Worked example: the share of Si replaced by Ga at which ZrNi2Si2 (I4/mmm) reaches a given lattice parameter a

The task is to find the share of Si replaced by Ga at which ZrNi2Si2 (I4/mmm) has a lattice parameter a of 3.777 Å, within 0.001 Å. Each trial is a SevenNet-0 calculation in SevenNet. Runs are available at 0, 5.56, 10 and 25 % only, so the answer must be sought among these settings.

The first run, at 0 %, gives 3.763 Å.

With the first run made at a limit of the range and its value too low, settings on only one side are left for consideration. 5.56 % is selected next. The result is 3.766 Å.

A straight line through the last two runs reaches the target at about 25.9 %. The nearest available setting is 25 %, which gives 3.777 Å.

The value is now close enough to 3.777 Å, and no further runs are needed.